This section describes a search among 12 crystals that contain niobium for a density of 6.735 g/cm³, within a tolerance of 0.300 g/cm³. Each candidate was calculated in turn with CHGNet 0.3.0 as implemented in the chgnet package.

Before the search, the mean atomic mass of each candidate was already available. It is listed below.

```
candidate,mean atomic mass (u)
NbCrW2N4 (P3m1),71.1
BaNb2PbO6 (P4mm),62.6
TiTa2NbO8 (Immm),52.6
KNbO3 (cubic perovskite),36.0
CaTaNb2O6 (Amm2),50.3
NbW (CsCl type),138.4
Li2NbSbO6 (R3),32.5
ZrNbPb2O6 (P4/mmm),69.5
NbGaO4 (C2/m),37.8
Li2NbVO6 (R-3),25.4
NbO2 (rutile),41.6
TaNb3O8 (C2/m),49.0
```

For crystals that contain niobium, earlier results indicate that the density is mostly higher where the mean atomic mass is higher. The choice of candidates follows this trend.

The first candidate is TiTa2NbO8, whose density comes out as 7.391 g/cm³. This is above the target, so we turned to NbO2, whose mean atomic mass of 41.6 u is lower. Its result is 5.647 g/cm³. Fitting a straight line to the last two results gives a mean atomic mass of about 48.5 u for the target. The next candidate is TaNb3O8 (49.0 u), the nearest one remaining, which gives 6.700 g/cm³. This crystal is the one we were looking for, and the search ends here.